For ZnCd2Se3 (P3m1), the biaxial strain in the (11-20) plane was sought at which the mean nearest-neighbour distance equalled 2.5456 Å to within 0.0020 Å. The mean nearest-neighbour distance was calculated with Stillinger-Weber using LAMMPS. Only the settings -1.5, -0.75, 0, +0.75 and +1.5 % were accessible to the calculations.

Starting at 0 %, the calculation gave a value of 2.5295 Å.

The current value was too low, and because stretching a crystal usually moves its atoms apart, the search turned to the side this implied. At +0.75 % the result was 2.5368 Å.

The last two results, joined by a straight line, pointed to roughly +1.65 %. Since +1.5 % was the nearest available setting, the run was made there, giving 2.5443 Å.

This met the target of 2.5456 Å within the tolerance, and no further runs were made.